Question: for which biaxial strain in the (0001) plane is the strain normal to the plane of ScFeBi2O6 (R3) equal to 1.475 %, within 0.100 %? I settle it with calculations at the PBE level in GPAW. I can only carry out calculations at -2, -1, +1 and +2 % and at no other setting.

The first run, at +1 %, gives -0.576 %. So far the value is too low. From physics, a crystal that is stretched in a plane usually gets thinner across it. I therefore continue with -1 %, and the result is 0.688 %. A linear estimate from the last two runs puts the target at about -2.2 %. I use the nearest setting, -2 %, and obtain 1.497 %. With this I have met the target of 1.475 % after three runs.